For GeSnO4 (P2_1/c), we look for the biaxial strain in the (100) plane at which the mean nearest-neighbour distance comes to 1.9177 Å within 0.0007 Å. All runs use rigid-ion Morse and are done in LAMMPS. Runs can be done at -1.5, -0.75, 0, +0.75 and +1.5 %, but not at any setting in between or beyond.

The first run, at 0 %, gives 1.9098 Å. So far the value is too low. Since stretching a crystal usually moves its atoms apart, the next setting to try is +1.5 %, which gives 1.9174 Å. That falls close enough to 1.9177 Å, and the search is done.